The aim is to find the share of Se replaced by S at which ZrSn3Se8 (P-3m1) has a formation energy of -0.692 eV/atom, to within 0.010 eV/atom. I use PET-MAD-S 1.6+D3(BJ) in UPET 0.3.1. Runs are available at 0, 12.5, 62.5, 75 and 100 % and at no other settings.

The first run, at 75 %, gives -0.840 eV/atom. That is too low, and one run does not show which way to go, so I try 12.5 %. It gives -0.721 eV/atom. The last step went the right way but not far enough, so I go on to 0 %. It gives -0.694 eV/atom. It matches the target of -0.692 eV/atom within the tolerance. Search complete.

All runs from this brief appear below in the order in which they were made.

```
share replaced (%)	formation energy (eV/atom)
75	-0.840
12.5	-0.721
0	-0.694
```